Candidates are 13 films that contain arsenic. Want work function at 4.287 eV, within 0.070 eV. PBE in the unnamed code, one at a time. Each candidate already has a calculated mean nearest-neighbour distance. The values are below.

```
candidate,crystal structure,film,mean nearest-neighbour distance (Å)
WAs2(110),C2/m,9.3 Å,2.550
In3AsP2(110),P4mm,8.5 Å,2.592
GdCuAs2(100),P4/nmm,3.9 Å,2.582
Sr8Ca4As6O3(100),–,"7 Å, Ca at the surface",2.743
TaNb3AsP3(010),Cm,8.4 Å,2.481
NiAs(11-20),NiAs type,7.3 Å,2.355
LaAs(110),rock salt,19.7 Å,3.037
FeMoAs2(100),Pmn2_1,8.4 Å,2.410
CrAs(010),Pnma,3.6 Å,2.444
BAs(110),zinc blende,5.1 Å,2.051
Bi2As(11-20),–,"14 Å, As at the surface",2.739
GaCoCuAs(010),Pmn2_1,11.5 Å,2.396
GaNi2As(100),Pmn2_1,10.4 Å,2.343
```

Among films that contain arsenic, earlier results link a larger mean nearest-neighbour distance to a smaller work function in most cases. The choice follows this.

1. First candidate: BAs(110). Work function: 5.493 eV.
2. Over target, so larger mean nearest-neighbour distance next. Candidate TaNb3AsP3(010), mean nearest-neighbour distance 2.481 Å. Result: 4.610 eV.
3. Linear estimate for mean nearest-neighbour distance: 2.638 Å. In3AsP2(110) is closest among those left, with 2.592 Å. Value 4.307 eV.

That matches the target of 4.287 eV. This is the crystal we looked for.